# A search among crystals of space group Imm2 for a prescribed shear modulus

Among 11 crystals of space group Imm2, we seek one with a shear modulus of 25.3 GPa to within 2.0 GPa, calculating the shear modulus with PET-OMat-S in UPET for one candidate at a time.

Previously computed values of the volume per atom are collected for all candidates in the following table.

```
candidate      volume per atom (Å³)
Al4In4Bi4AsP3                29.898
GaIn4SbAs4                   29.678
Ga2InSb2As                   29.779
ZrV2CN2                      10.239
TiAl2Cu                      15.134
Ti2Mo2CN                     12.657
Al3P2N                       16.763
Sc2Al2GaN5                   12.384
GeSnPb                       34.461
Ga3As2P                      22.784
Ge2Sn5C3                     20.910
```

Among crystals of space group Imm2, previous calculations show that a larger volume per atom generally accompanies a lower shear modulus. The selection is informed by this correlation.

1. The initial calculation, for Al3P2N, returns a shear modulus of 56.8 GPa.
2. Since the result lies above the target, the next candidate should have a larger volume per atom. The choice is Ga3As2P (22.784 Å³), giving 41.1 GPa.
3. Joining the two most recent results with a straight line indicates a volume per atom of roughly 28.843 Å³. GaIn4SbAs4, at 29.678 Å³, is the closest remaining choice and returns 25.8 GPa.

This crystal thus satisfies the target, and the search ends after three runs in total.